**Finding the pressure that gives ZrNi2Si2 (I4/mmm) the wanted transverse speed of sound**

Here's the question: at which pressure does the transverse speed of sound of ZrNi2Si2 (I4/mmm) reach 3.80 km/s, to within 0.01 km/s? We answer it with PBEsol calculations in VASP. The runs available to us cover 0, 2.5, 5 and 7.5 GPa, and nothing in between.

Our first run is at 0 GPa, and it returns 3.67 km/s. Because the first run used an extreme setting and undershot, every remaining candidate lies on the same side. Next up is 2.5 GPa, and it comes out at 3.71 km/s. From a linear estimate based on the last two runs, the target should be near 8.1 GPa, so the next run is at 7.5 GPa, the nearest available, giving 3.80 km/s. That is within the tolerance, so we stop.